The question addressed here is which of 9 crystals that contain bismuth reaches an elastic constant C12 of 41 GPa, allowing a deviation of 3 GPa. Candidates were calculated singly with PET-OMat-S in UPET. The table below gives, for each candidate, the volume per atom obtained in earlier calculations.

```
candidate,structure,volume per atom (Å³)
NaBi2,cubic Laves,34.662
Ga3InBi2N6,P31m,15.342
NbSiBi,P4/nmm,19.931
B3BiSbAs,P3m1,17.798
Ca6PbBiN2,Fm-3m,23.837
SrHfBi6,P4/mmm,30.642
YCr2BiO6,R3,12.928
CuBiTe2,R3m,33.393
SrSnBi2O6,Fm-3m,16.699
```

Earlier results for crystals that contain bismuth show that those with a larger volume per atom mostly have a lower elastic constant C12. This tendency guides the choice of the next candidate.

The value obtained for B3BiSbAs, the starting candidate, is 47 GPa. The next candidate is NbSiBi, selected for its larger volume per atom of 19.931 Å³, since the previous value was too high. Its result is 93 GPa. Against the rule of thumb, NbSiBi takes the result further from the target. This indicates that the volume per atom does not account for everything, and the search is continued. To lower the result, a candidate with a larger volume per atom is needed. CuBiTe2, at 33.393 Å³, gives 30 GPa. The last two results define a straight line. It reaches the target at a volume per atom of about 31.042 Å³. Among those left, SrHfBi6 is closest, at 30.642 Å³, and gives 43 GPa. Since the value is within the tolerance, this crystal is identified as the one sought, and no further candidates need to be examined.